Looking through bismuth-doped crystals for the required change in volume per atom

My aim is a crystal among 11 bismuth-doped crystals with a change in volume per atom of 1.961 %, give or take 0.100 %. I run PET-OMAD-S+D3(BJ) calculations in UPET for one candidate after another.

For each candidate, the distance to the site's neighbours from earlier calculations is listed below.

```
candidate,crystal structure,defect,mean distance to neighbours (Å)
Mg2ZnCdO4,Amm2,"Bi-doped, cell of 32 atoms",2.26
WTeSe,P-6m2,"Bi-doped, cell of 24 atoms",2.80
MgGeP2,I-42d,"Bi-doped, cell of 32 atoms",2.60
MoTeSe,P-3m1,"Bi-doped, cell of 24 atoms",2.81
WMoTe2Se2,P-6m2,"Bi-doped, cell of 24 atoms",2.80
Sb2Te2Se,R-3m,"Bi-doped, −0.8% biaxial strain in the (0001) plane, cell of 35 atoms",3.03
Sb4Te3Se3,P-1,"Bi-doped, cell of 30 atoms",3.04
Ba2TiSnO6,Amm2,"Bi-doped, cell of 40 atoms",2.17
SiC,R3m,"Bi-doped, cell of 40 atoms",2.12
MoSeS,P3m1,"Bi-doped, cell of 36 atoms",2.85
WMoS4,P-6m2,"Bi-doped, cell of 24 atoms",2.63
```

To choose the next candidate, I relied on earlier results for bismuth-doped crystals: in these, a larger distance to the site's neighbours mostly comes with a smaller change in volume per atom.

Starting with Bi-doped MgGeP2, I get 2.431 % for the change in volume per atom. Above target, so the next candidate is Bi-doped WMoS4, with a larger distance to the site's neighbours of 2.63 Å. It gives 4.982 %. For Bi-doped WMoS4 the value moved the wrong way, contrary to what the rule of thumb suggests. So the distance to the site's neighbours does not decide everything, and I carry on. Since the result is too high, I moved to Bi-doped Sb4Te3Se3, whose distance to the site's neighbours is larger at 3.04 Å. The result is 0.788 %. From a linear estimate over the last two runs, the distance to the site's neighbours should be about 2.93 Å. The closest remaining candidate is Bi-doped MoSeS at 2.85 Å, which gives 1.012 %. The value is too low. So the next pick is Bi-doped WTeSe, whose distance to the site's neighbours is smaller, at 2.80 Å. It gives 1.920 %. This crystal is the one that matches the target of 1.961 %, so the search is complete.